In-plane stress of MgZn2Cd2Te5 (Imm2) as a function of biaxial strain in the (001) plane

For MgZn2Cd2Te5 (Imm2), the in-plane stress is to be brought to 0.4 GPa, within 0.1 GPa, by choice of biaxial strain in the (001) plane. Each run is a calculation with PET-OMAD-S in UPET 0.3.1. The set of settings for which results can be obtained is limited to -2, -1, +1 and +2 %.

The first run, at -2 %, gives -1.0 GPa. With the value too low, the next setting is chosen on the side indicated by physics: more stretching needs more tensile stress. This gives -1 %, with the result -0.5 GPa. Fitting a straight line to the last two runs gives roughly +0.8 %. The closest setting is +1 %, where the value is 0.4 GPa. The tolerance is met, so no further run is needed.